Target: a maximum zone-centre phonon frequency without LO shift of 742.53 cm⁻¹ within 20.00 cm⁻¹, among 11 crystals of space group C2/m. Each candidate is calculated in turn with SevenNet-l3i5 in SevenNet. From previous calculations, the candidates have the following mean nearest-neighbour distances:

```json
[
  {"candidate": "MgBi2O6", "mean nearest-neighbour distance (Å)": 2.067},
  {"candidate": "Ni5Pt", "mean nearest-neighbour distance (Å)": 2.490},
  {"candidate": "CrCo2Se4", "mean nearest-neighbour distance (Å)": 2.403},
  {"candidate": "Zr3Hf2O10", "mean nearest-neighbour distance (Å)": 2.203},
  {"candidate": "Ni2Cu2Ru", "mean nearest-neighbour distance (Å)": 2.504},
  {"candidate": "AlGaCu2O4", "mean nearest-neighbour distance (Å)": 1.896},
  {"candidate": "Sr4NbAsO8", "mean nearest-neighbour distance (Å)": 2.160},
  {"candidate": "In2Ni3Bi2", "mean nearest-neighbour distance (Å)": 2.679},
  {"candidate": "HfSn3O8", "mean nearest-neighbour distance (Å)": 2.091},
  {"candidate": "Lu2Sn2O7", "mean nearest-neighbour distance (Å)": 2.009},
  {"candidate": "GdAlO3", "mean nearest-neighbour distance (Å)": 1.990}
]
```

Among crystals of space group C2/m, those with a larger mean nearest-neighbour distance have mostly had a lower maximum zone-centre phonon frequency without LO shift in earlier results, which guides the search.

Candidate 1 is In2Ni3Bi2, with a maximum zone-centre phonon frequency without LO shift of 195.14 cm⁻¹. Since the result falls short, the next pick has a smaller mean nearest-neighbour distance: HfSn3O8 at 2.091 Å, yielding 734.97 cm⁻¹. This crystal is the one looked for, and the search ends here.